# Finding a wanted formation energy among crystals of space group I4/mmm

This search asks which of 13 crystals of space group I4/mmm reaches a formation energy of −0.71 eV/atom, within 0.10 eV/atom. The formation energy is computed for a single candidate at each step, with r2SCAN in VASP.

The table below lists the mean nearest-neighbour distance for every candidate, taken from earlier calculations.

```
candidate   mean nearest-neighbour distance (Å)
Lu2MgO4                                  2.0033
AlCuPd2                                  2.6209
Nb4CN2                                   2.1498
Ba2CuCl2O2                               2.5372
ZrW2N3                                   2.1420
ZrNi2Si2                                 2.3810
NaCuO                                    2.0014
Ge3Te2Se                                 2.8751
Hf2WC3                                   2.2210
LaNi2P2                                  2.4529
Nb2CN                                    2.1888
Al3Sn                                    2.9732
CaLi2Ta2O7                               2.0257
```

For crystals of space group I4/mmm, earlier results suggest a simple guide: a larger mean nearest-neighbour distance usually comes with a higher formation energy. The first candidate is Nb4CN2, with a formation energy of −1.01 eV/atom. With the result below the target, the next choice is Hf2WC3, which has a larger mean nearest-neighbour distance of 2.2210 Å. Its result is −0.72 eV/atom. That lies close enough to −0.71 eV/atom, so this is the crystal the search was meant to find.